The question considered here is the biaxial strain in the (0001) plane at which ZnCdSeS (P3m1) attains a volume per atom of 23.46 Å³, with a tolerance of 0.04 Å³. Calculations with Stillinger-Weber, carried out in LAMMPS 22 Jul 2025, are used to answer it. Calculations are available only at -0.75, 0, +0.75 and +1.5 %.

The first run, at 0 %, gives 23.71 Å³. So far the result is too high. It is known that stretching a crystal usually gives it more volume. The search therefore moves to −0.75 %, and the result there is 23.47 Å³. This satisfies the tolerance. The search therefore ends, having required two runs in total.